# Picking one of the crystals that contain titanium by its volume per atom

Question: which of 11 crystals that contain titanium reaches a volume per atom of 15.50 Å³, within 0.40 Å³? Candidates are taken one by one and calculated with PBEsol+D3(BJ)+ATM in GPAW 26.7.0. The mean atomic mass of each candidate is already known and is listed below.

```
candidate,mean atomic mass (u)
TiSe (P4/nmm),63.42
TiAl (WC type),37.42
TiRh3 (Cu3Au type),89.15
Ti3Ta (Fm-3m),81.14
TiPd (CsCl type),77.14
TiW (Cmmm),115.85
ZrTiN2 (P4/mmm),41.78
TiB2 (P6/mmm),23.16
TiAl3 (Cu3Au type),32.20
TiC (rock salt),29.94
TiTe2 (CdI2 type),101.02
```

The choice is guided by a trend seen earlier for crystals that contain titanium. Those with a higher mean atomic mass mostly show a larger volume per atom. First calculated: TiAl3, giving 14.89 Å³. Too low, so a higher mean atomic mass is wanted next. TiAl, with 37.42 u, gives 15.63 Å³. The result is within the tolerance. This is the crystal we were searching for.